Target transverse speed of sound within a set of crystals of three elements

Among 9 crystals of three elements, one is sought whose transverse speed of sound equals 3.35 km/s to within 0.09 km/s. Calculations with PBE in GPAW 26.7.0 are made for a single candidate at a time.

The table below lists the known mean atomic mass of each candidate.

```
candidate  structure  mean atomic mass (u)
Al4PN3         P-43m                 22.62
Ga2Te2S           Cc                 85.34
Ga2CdS4          I-4                 54.30
ZnHgS2        P6_3mc                 82.52
Si2SeS3           C2                 38.55
MgMnSe2        P-4m2                 59.30
K2MgI4        I4/mmm                 87.16
Fe3SnC         Pm-3m                 59.65
Co3PbC         Pm-3m                 79.20
```

For crystals of three elements, previous results indicate that the transverse speed of sound is mostly lower where the mean atomic mass is higher, and the search makes use of this. The search starts with Ga2Te2S, which gives 1.68 km/s. The value falls short of the target, so the next candidate should have a lower mean atomic mass. Ga2CdS4, at 54.30 u, gives 2.36 km/s. The result lies below the target. The next choice, Si2SeS3, has a lower mean atomic mass of 38.55 u and gives 2.57 km/s. Since the result is below the target, Al4PN3 is chosen next for its lower mean atomic mass of 22.62 u. Its result is 5.37 km/s. No crystal meeting the requirement was identified. The results gathered so far, together with the selection rule, indicate a mean atomic mass in the range 22.62 u to 38.55 u. There is no untried candidate in that range. Of the crystals examined, Si2SeS3 came nearest, at 2.57 km/s.